Calculations with HSE06@PBE in GPAW are used to find the biaxial strain in the (010) plane that brings the band gap of MgCd3Te4 (Cm) to 1.77 eV, within 0.01 eV. Before these calculations, the structures were relaxed with PBEsol. Calculations can be done at -1.2, 0, +1.2 and +2.4 % and at no other setting.

The search begins at 0 %, with a result of 1.88 eV. Too high as it stands, the result leaves the direction open, so a second run is made at +2.4 %, giving 1.63 eV. By a linear estimate from the last two runs, the target lies at about +1.1 %. The next run is at +1.2 %, the nearest available setting, and gives 1.77 eV. The result lies close enough to 1.77 eV, so the search stops after three runs.